For Nb2O5 (Cmmm), which strain along [100] under uniaxial stress brings the transverse strain to -0.36 %, give or take 0.08 %? We find out by running PBE in the unnamed plane-wave code. Calculations can be done at -2.4, -1.2, +1.2 and +2.4 % and at no other settings.

Starting at -1.2 %, we obtain 0.39 %. We are too high at the moment. Recall that a crystal that is stretched in one direction usually shrinks across it. Following that, we try +1.2 % next, which gives -0.37 %. This is within the tolerance, and no further runs are needed. For exactly -0.36 %, interpolation between the runs gives about +1.17 %.